The question is which of 10 crystals of space group Pm that contain sulfur has a minimum optical phonon frequency of 16.0 cm⁻¹, within 4.0 cm⁻¹. I answer it by calculating the candidates one after another with PET-OMat-S in UPET 0.3.1.

Before choosing, I collected the mean nearest-neighbour distance of each candidate from earlier calculations, as shown in the following table.

| candidate | mean nearest-neighbour distance (Å) |
|---|---|
| Nb2FeCoS2 | 2.337 |
| Al4TeSeS2 | 2.386 |
| Nb2InCoS2 | 2.359 |
| Zn2Pb2Se3S | 2.632 |
| KNaH2S2 | 1.861 |
| Mg4TeSe2S | 2.558 |
| PtGe3Te2SeS | 2.650 |
| Sn6Pb2Te2Se5S | 2.803 |
| Nb2GaCoS2 | 2.346 |
| Nb2AlCoS2 | 2.352 |

Among crystals of space group Pm that contain sulfur, earlier results show that a larger mean nearest-neighbour distance mostly goes with a lower minimum optical phonon frequency. I let this guide which candidate to try.

Starting with Nb2FeCoS2, I get 84.6 cm⁻¹ for the minimum optical phonon frequency. Since the result is too high, I moved to Sn6Pb2Te2Se5S, whose mean nearest-neighbour distance is larger at 2.803 Å. The result is 14.9 cm⁻¹. This is the crystal I was looking for, so the search ends after two runs.